### Finding the biaxial strain in the (0001) plane that gives MgZnO2 (P3m1) the minimum optical phonon frequency I want

To find the biaxial strain in the (0001) plane at which MgZnO2 (P3m1) has a minimum optical phonon frequency of 125.0 cm⁻¹ (within 0.7 cm⁻¹), I ran a series of PBE calculations with VASP. Only -2, -1, 0, +1 and +2 % are available as settings for the runs.

The first run, at +1 %, gives 131.7 cm⁻¹. That is too high, and since a single run does not show which way to go, a second run was made at +2 %, giving 136.8 cm⁻¹. A straight line through the last two runs reaches the target at about -0.3 %. The nearest available setting is 0 %, which gives 129.8 cm⁻¹. A linear estimate from the last two results points to roughly -1.4 %. Running at -1 %, the nearest setting to that, gives 127.1 cm⁻¹. Drawing a straight line through the two most recent points puts the target near -1.8 %, so the next run is at -2 %, the closest setting available, and it yields 123.7 cm⁻¹. Since -2 % and -1 % are neighbours and their results fall on either side of 125.0 cm⁻¹, there is no setting left between them to try. Neither is within the tolerance, so the best we can report is -2 % with 123.7 cm⁻¹, along with a linear estimate of about -1.6 % for where the target would be reached.